Which strain along [001] under uniaxial stress gives Ba2ZrTiO6 (Fm-3m) a volume per atom of 13.765 Å³, within 0.006 Å³? This is determined with PET-MAD-S 1.6 in UPET. Runs are possible only at the following settings: -0.5, 0, +0.5 and +1 %.

The first run, at 0 %, gives 13.727 Å³.

The value so far is too low. Since stretching a crystal usually gives it more volume, the next run uses +1 %, which gives 13.803 Å³.

A straight line through the last two runs reaches the target at about +0.50 %. The nearest available setting, +0.5 %, gives 13.765 Å³.

This is within the tolerance. The search is complete after three runs.